The aim is to find the biaxial strain in the (10-10) plane at which ZrHf7N8 (P-6m2) has a density of 13.43 g/cm³, within 0.04 g/cm³. Each run is a PBEsol calculation in VASP. Calculations are limited to -2, -1, 0, +1 and +2 %.

A first calculation at 0 % yields 13.23 g/cm³. The search moves to -2 %, because the value is too low and stretching a crystal usually lowers its density. At -2 % the result is 13.63 g/cm³. From the last two runs, a linear estimate gives roughly -1.0 %. The closest setting that can be used is -1 %. It yields 13.43 g/cm³. That meets the target of 13.43 g/cm³. Search complete.